We wanted to find the biaxial strain in the (0001) plane at which the mean nearest-neighbour distance of C (R-3m) came to 1.3621 Å, within 0.0030 Å, and answered this with LDA calculations in GPAW 26.7.0. Runs could be carried out only at -3.6, -2.4, -1.2 and 0 %, so the search was restricted to these settings.

We began at -2.4 % and obtained 1.3784 Å. Given a value that was too high, and given that stretching a crystal usually moves its atoms apart, the search moved to -3.6 %. The calculation returned 1.3615 Å.

This was within the tolerance of the target, and the search ended after two runs. Between the runs, interpolation gave about -3.56 % as the setting for exactly 1.3621 Å.